Tuning the mean nearest-neighbour distance of Ni4B3 (Pnma) by biaxial strain in the (010) plane

Which biaxial strain in the (010) plane gives Ni4B3 (Pnma) a mean nearest-neighbour distance of 1.9883 Å, to within 0.0008 Å? Calculations with PBEsol in VASP are used to find out. Consider only -1.6, -0.8, 0, +0.8 and +1.6 %, since runs at any other setting are not possible here.

At +1.6 %, the calculation yields 1.9907 Å.
With the value too high, the next setting is chosen on the side indicated by the fact that stretching a crystal usually moves its atoms apart. This is +0.8 %, and the result is 1.9869 Å.
No available setting meets the tolerance. The target 1.9883 Å falls between the results for +0.8 % and +1.6 %, which are adjacent settings. The closest result is 1.9869 Å, at +0.8 %. A straight line between the two results gives about +1.09 % for the target.